Selecting one of the crystals that contain tantalum by maximum zone-centre phonon frequency without LO shift

The aim was to find, among 16 crystals that contain tantalum, one whose maximum zone-centre phonon frequency without LO shift is 718.4 cm⁻¹ to within 20.0 cm⁻¹. I used SevenNet-0 in SevenNet 0.13.0 and calculated one candidate at a time. The following table shows, for every candidate, the mean nearest-neighbour distance known from earlier calculations.

| candidate | structure | mean nearest-neighbour distance (Å) |
|---|---|---|
| TaPb2BiO6 | Amm2 | 2.073 |
| RbTaN2 | R-3m | 2.341 |
| ZrTaC | R3m | 2.229 |
| TaInSi2O8 | I-4m2 | 1.722 |
| TaSi4C5 | R3m | 1.906 |
| Ta2NbC3 | I4/mmm | 2.237 |
| TaNO | P2_1/c | 2.033 |
| K2TaSbO6 | Fm-3m | 2.175 |
| TiTaPb2O6 | P4/mmm | 2.153 |
| HfTa5C6 | C2/m | 2.241 |
| ZrTaCN | R-3m | 2.254 |
| TaAlSe4 | I4_1md | 2.521 |
| TiTaSn2O6 | Fm-3m | 2.172 |
| ZrHf2Ta3Sb2 | Pm | 2.767 |
| TaW3C2 | P6_3/mmc | 2.275 |
| TaPb2BiO6 | P4/mmm | 2.246 |

For crystals that contain tantalum, earlier results indicate that a larger mean nearest-neighbour distance mostly goes with a smaller value of maximum zone-centre phonon frequency without LO shift, and I chose the candidates with this in mind.

I started with ZrTaC, which gives 563.7 cm⁻¹.

The result lies below the target, so the next candidate was TaNO, with a smaller mean nearest-neighbour distance of 2.033 Å. Its result is 729.6 cm⁻¹.

I therefore take this crystal as the answer to the search, after two runs in total.